This search went through 12 crystals that contain fluorine to find one with a band gap of 6.8 eV, within 0.3 eV, with the band gap obtained for each candidate in turn from TPSS calculations in Quantum ESPRESSO. The crystal structures had been relaxed beforehand with PBE.

Before the search, the mean atomic mass of every candidate was already known. The values are listed here.

| candidate | mean atomic mass (u) |
|---|---|
| CsCaF3 (cubic perovskite) | 46.00 |
| LiF (rock salt) | 12.97 |
| AgF (rock salt) | 63.43 |
| ZrNbF6 (Fm-3m) | 37.26 |
| NaF (rock salt) | 20.99 |
| BaBrF (P4/nmm) | 78.74 |
| RbCdF3 (cubic perovskite) | 50.97 |
| CaMgF4 (Cmmm) | 23.40 |
| Rb2CdHgF6 (Fm-3m) | 59.79 |
| MgZnF4 (Cmmm) | 27.61 |
| Ca2MgF6 (P-3m1) | 24.27 |
| Ba2MgF6 (P-3m1) | 45.88 |

Among crystals that contain fluorine, earlier results indicated that the band gap was mostly smaller where the mean atomic mass was higher. The search was guided by this.

1. BaBrF was taken first, and its band gap came out at 5.0 eV.
2. Because the last result was too low, AgF, with a lower mean atomic mass of 63.43 u, was calculated next and gave 0.0 eV.
3. AgF did not follow the rule of thumb, and its result ended further from the target. The mean atomic mass therefore did not fully decide the outcome, and we carried on. Since the value was too low, the next candidate had a lower mean atomic mass. This was NaF, with a mean atomic mass of 20.99 u, and it gave 6.6 eV.

This was the crystal we had been looking for, and the search ended there.